### Search over share of Zn replaced by Mg for a prescribed volume per atom of ZnTe (zinc blende)

Using SevenNet with SevenNet-l3i5, we determined which share of Zn replaced by Mg brings the volume per atom of ZnTe (zinc blende) to 29.55 Å³, allowing a deviation of 0.30 Å³. Runs are available at 0, 25, 50, 75 and 100 % and at no other settings.

A calculation at 25 % gives a value of 30.82 Å³.

The value exceeds the target. To establish the direction of change, we ran a second calculation at 0 %, which yields 29.59 Å³. This meets the target within the tolerance, and the search is therefore complete.